The search covers 12 crystals that contain palladium, looking for one with a volume per atom of 13.3 Å³, within 0.4 Å³. Each candidate is calculated separately with MACE-MPA-0 in MACE.

We already have the mean atomic mass of each crystal, as listed here.

```
candidate      structure  mean atomic mass (u)
In4AuPdSb4          C222                   125
ScPdSn      half-Heusler                    90
CeGa2Pd2          P4/nmm                    98
Ti3PdSi4              Pm                    45
MnFePdSi           F-43m                    61
Ni5Pd3Si8             Pm                    52
Au3Pd3Ir4           Pmmn                   168
Fe6CoPd             Amm2                    63
CoPd                R-3m                    83
AuPd               Fd-3m                   152
Co3Ni2Pd2            R3m                    72
Ag2PdSn             Pmm2                   110
```

A pattern from earlier results for crystals that contain palladium helps here: those whose mean atomic mass is higher mostly have a volume per atom that is larger.

Calculated first, Fe6CoPd yields a volume per atom of 12.4 Å³. The result lies below the target. We move to a crystal with a higher mean atomic mass, Co3Ni2Pd2 (72 u), and get 12.4 Å³. The value falls short, which calls for a higher mean atomic mass. Next comes CoPd, with 83 u, and it yields 13.5 Å³. The value lies within the tolerance, which makes this crystal the answer to the search.